Worked exercise: using rev-vdW-DF2 in CP2K, determine the biaxial strain in the (0001) plane for which the band gap of WMoSeS3 (R3m) equals 0.78 eV to within 0.04 eV. The calculations can be carried out only at the following settings: -3, -1.5, 0 and +1.5 %.

We begin at -3 % and obtain 0.94 eV. The opening run, at an extreme setting, gave too high a value. That leaves settings on a single side. Next is 0 %, with a result of 0.65 eV. The straight line through the last pair of points crosses the target at about -1.3 %, so the next run is at -1.5 %, the nearest setting. It yields 0.86 eV. Between -1.5 % and 0 % there are no further settings, and although their results straddle 0.78 eV, neither is close enough. We report -1.5 % as the closest, at 0.86 eV. Drawing a straight line between the two results, the target would be met at about -0.9 %.

Collecting the runs together in the order in which they were made gives the following table.

\begin{tabular}{lr}
\hline
strain (\%) & band gap (eV) \\
\hline
-3 & 0.94 \\
0 & 0.65 \\
-1.5 & 0.86 \\
\hline
\end{tabular}